## Screening films that contain oxygen for a target work function

Task: among 15 films that contain oxygen, find one with a work function of 3.926 eV ± 0.100 eV. Each candidate is calculated separately with PBEsol in the unnamed code. Earlier calculations give the following mean nearest-neighbour distances for the candidates.

| candidate | crystal structure | film | mean nearest-neighbour distance (Å) |
|---|---|---|---|
| Ba2IrO4(100) | I4/mmm | 4.0 Å | 2.149 |
| CaRu2O6(11-20) | P-31m | 7.8 Å | 1.900 |
| Mg3Zn2O5(100) | C2/m | 17.3 Å | 2.033 |
| TiNiO3(0001) | R-3 | 18.1 Å | 1.888 |
| Ti8Cr4C3O3(110) | – | 7 Å, Cr at the surface | 2.026 |
| MgZnO2(100) | Cmmm | 15.5 Å | 1.922 |
| LaTiO3(100) | Pnma | 11.2 Å | 2.044 |
| TiIrO4(100) | – | 10 Å, O at the surface | 1.919 |
| Co3Pd2PtO6(100) | C2/m | 9.8 Å | 1.897 |
| Ca4Bi2O(100) | I4/mmm | 11.7 Å | 2.669 |
| TaNb2WO8(010) | Cmm2 | 10.5 Å | 1.954 |
| Mg4NiO5(100) | C2/m | 17.1 Å | 2.029 |
| TiTa2NbO8(010) | Imm2 | 10.3 Å | 1.935 |
| Mg2Sc6O(111) | Fm-3m | 10.4 Å | 2.406 |
| Ti9N2O7(10-11) | – | 7 Å, N at the surface | 1.940 |

In earlier results for films that contain oxygen, mean nearest-neighbour distances and work functions mostly move in opposite directions: a larger mean nearest-neighbour distance, a smaller work function. The selection follows this trend.

The first candidate is MgZnO2(100), with a work function of 5.960 eV. The value exceeds the target, so the next candidate has a larger mean nearest-neighbour distance. Mg2Sc6O(111), at 2.406 Å, gives 3.887 eV. It meets the target 3.926 eV, and the search ends with this crystal.